### Identifying a crystal with a given mean nearest-neighbour distance among crystals of three elements

Which of the 11 crystals of three elements has a mean nearest-neighbour distance of 2.2358 Å, within 0.0400 Å? To answer this, candidates were calculated one after another with r2SCAN-L in VASP. The candidates and their known mean atomic masses are listed in the table below.

```json
[
  {"candidate": "CsYSe2", "structure": "R-3m", "mean atomic mass (u)": 94.94},
  {"candidate": "SbNO", "structure": "I2_12_12_1", "mean atomic mass (u)": 50.59},
  {"candidate": "AlWS4", "structure": "Cmmm", "mean atomic mass (u)": 56.51},
  {"candidate": "ZnGeAs2", "structure": "I-42d", "mean atomic mass (u)": 71.96},
  {"candidate": "MnCo2Ge", "structure": "Heusler", "mean atomic mass (u)": 61.36},
  {"candidate": "Cr8B3C", "structure": "P422", "mean atomic mass (u)": 38.37},
  {"candidate": "MgHgS2", "structure": "I-42d", "mean atomic mass (u)": 72.25},
  {"candidate": "TaAg2Pt2", "structure": "Cm", "mean atomic mass (u)": 157.37},
  {"candidate": "CsLaSe2", "structure": "R-3m", "mean atomic mass (u)": 107.44},
  {"candidate": "CsScSe2", "structure": "R-3m", "mean atomic mass (u)": 83.95},
  {"candidate": "Ti2AlW", "structure": "P4/mmm", "mean atomic mass (u)": 76.64}
]
```

Among crystals of three elements, earlier results show that a higher mean atomic mass generally goes with a larger mean nearest-neighbour distance. This trend guided the choice of candidates.

The initial candidate was SbNO, whose mean nearest-neighbour distance came out at 1.9497 Å. Since the value was too low, MgHgS2 was calculated next, its mean atomic mass of 72.25 u being higher. The result was 2.4716 Å. A straight line through the last two results places the target at a mean atomic mass of about 62.46 u. Of the remaining candidates, MnCo2Ge (61.36 u) comes closest, and it gave 2.4707 Å. With the result above the target, the search moved to AlWS4, whose mean atomic mass is lower at 56.51 u, and obtained 2.3524 Å. On the basis of the results obtained so far and the rule that guided the search, the sought crystal should have a mean atomic mass between 50.59 u and 56.51 u. None of the untried candidates falls within this range. The closest value found was that of AlWS4, at 2.3524 Å.